The aim here is to find the shear strain between [110] and [001] for which AlP (zinc blende) has a minimum direct gap of 4.53 eV, to within 0.02 eV. Calculations were carried out with the unnamed code at the HISS level. All calculations used structures that had been relaxed beforehand with r2SCAN. Runs are available at 0, +1.5, +3 and +4.5 % and at no other settings.

Starting at 0 %, we obtain 4.73 eV. Since the first run was made at an extreme setting and the value obtained was too high, the remaining settings all lie on one side. Of these, +1.5 % is the next, and it gives 4.65 eV.

As the value moved towards the target without reaching it, we went on to +4.5 %, where the result is 4.39 eV. A straight line through the last two runs reaches the target at about +2.9 %. The nearest available setting is +3 %, which gives 4.53 eV. As this falls within the tolerance, the search stops, having taken four runs in total.